### The shear modulus of crystals of space group R-3m that contain tungsten: a search for a given value

Among 10 crystals of space group R-3m that contain tungsten, a crystal with a shear modulus of 81.95 GPa within 4.00 GPa is sought. The candidates are calculated one after another with MACE-MPA-0 in MACE.

The following table lists the candidates together with their mean nearest-neighbour distance, taken from earlier calculations.

| candidate | mean nearest-neighbour distance (Å) |
|---|---|
| Hf3W2N5 | 2.222 |
| AgW3 | 2.675 |
| Ta2V2WC5 | 2.151 |
| MnW3 | 2.699 |
| Ti2V2WC5 | 2.121 |
| Ta2WB6 | 1.964 |
| NbW4 | 2.764 |
| Hf2V2WC5 | 2.171 |
| TiCo4W | 2.464 |
| TaW2B6 | 1.962 |

Earlier results for crystals of space group R-3m that contain tungsten show that those with a larger mean nearest-neighbour distance mostly have a lower shear modulus. This trend was used to guide the choice of candidates.

1. A value of 155.23 GPa is found for the first candidate, TaW2B6.
2. The result lies above the target. Accordingly, TiCo4W, whose mean nearest-neighbour distance of 2.464 Å is larger, is calculated next and gives 84.23 GPa.

The target of 81.95 GPa is reached within the tolerance, and the search was completed after two runs with this crystal.